The problem is to find which of 13 crystals of space group P3m1 has a band gap of 1.147 eV, within 0.050 eV. The band gap is calculated with LDA (VWN) in FLEUR, for one candidate at a time. All structures entered the calculations in the form obtained from an earlier relaxation with PBEsol.

The mean atomic mass of each candidate is already known and is listed below.

```
candidate  mean atomic mass (u)
Al2GaAsP2                 43.43
Hf2Si3C5                  50.13
Cd2HgS3                   86.93
W3MoN4                    87.94
CrW3MoN5                  76.95
Cd3Se2S                   87.87
In3P2N                    70.07
TaNbVC3                   60.14
HgCdTe2                  142.05
ZnCd2HgS4                 77.38
Zn2CdHgS4                 71.50
SiGe                      50.36
GaAlP2                    39.66
```

Among crystals of space group P3m1, a higher mean atomic mass has mostly gone together with a smaller band gap in earlier results. We use this tendency to choose among the candidates.

For In3P2N, the first candidate, the band gap is found to be 0.000 eV.

The value lies below the target, which points to a crystal with a lower mean atomic mass. For GaAlP2, with 39.66 u, the result is 1.358 eV.

Joining the last two results by a straight line, we expect the target at a mean atomic mass of roughly 44.38 u. Among the candidates left, Al2GaAsP2 (43.43 u) is nearest, and its result is 1.280 eV.

Too high a value calls for a higher mean atomic mass. The next candidate is SiGe, at 50.36 u, and it yields 0.374 eV.

A linear estimate from the last two results places the target near a mean atomic mass of 44.45 u. The closest remaining candidate is Hf2Si3C5, with 50.13 u. It yields 1.145 eV.

The value is within the tolerance of the target, and this crystal is the one sought.